Search for the pressure that gives Re2Mo2Se7S (P3m1) a target mean nearest-neighbour distance

The pressure is to be found at which Re2Mo2Se7S (P3m1) has a mean nearest-neighbour distance of 2.4810 Å, within 0.0009 Å. Calculations are done with r2SCAN+D3(BJ) in VASP 6.6.1. Runs can be performed at the following settings only: 0, 2, 4 and 6 GPa.

At 0 GPa, the first result is 2.4992 Å. So far the result is too high. It is known that pressure usually brings the atoms closer together. The next setting was therefore 4 GPa, which gave 2.4867 Å. A linear estimate from the last two runs puts the target near 5.8 GPa. The closest setting available is 6 GPa, which gives 2.4812 Å. The target of 2.4810 Å is met within the tolerance. The search is complete after three runs.